# Selection by ionisation energy among films with (110) faces

WC calculations in GPAW 26.7.0, one candidate at a time, seek an ionisation energy of 5.908 eV (within 0.080 eV) among 12 films with (110) faces. All calculations use structures relaxed earlier with PBEsol. Values of band gap for the candidates, taken from earlier calculations:

| candidate | crystal structure | film | band gap (eV) |
|---|---|---|---|
| HgSe(110) | – | 9 Å, Se at the surface | 0.6 |
| BN(110) | zinc blende | 7.6 Å | 2.4 |
| Zr3W2O10(110) | – | 7 Å, W at the surface | 0.2 |
| In2Tl3I5(110) | – | 15 Å, In at the surface | 0.9 |
| Hg2TeSe(110) | – | 9 Å, Te at the surface | 0.5 |
| Zr3Sn2O10(110) | – | 7 Å, Sn at the surface | 2.6 |
| K2Tl3I5(110) | – | 15 Å, K at the surface | 1.7 |
| Pb2SeS(110) | P4/mmm | 9.0 Å | 0.6 |
| Si(110) | diamond | 9.6 Å, H-capped | 1.0 |
| CdS(110) | zinc blende | 6.2 Å | 1.8 |
| Zr3Hf2O10(110) | – | 7 Å, Hf at the surface | 3.3 |
| BP(110) | zinc blende | 8.0 Å | 0.5 |

Among films with (110) faces, those with a larger band gap have mostly had a higher ionisation energy in earlier results, and the choice of candidates follows this. First candidate: BP(110), giving 5.505 eV. This is too low, so a crystal with a larger band gap comes next: Si(110), with 1.0 eV. It gives 4.599 eV. The result for Si(110) goes the wrong way, showing that band gap is not all that counts. The search continues. Since the value is too low, the search moves to a larger band gap: Zr3Sn2O10(110) (2.6 eV), giving 6.871 eV. A linear estimate from the last two results places the target near a band gap of 1.9 eV. The closest remaining candidate is CdS(110), at 1.8 eV, giving 5.922 eV. With the result inside the tolerance of the target, this crystal is the one sought. The search took four runs.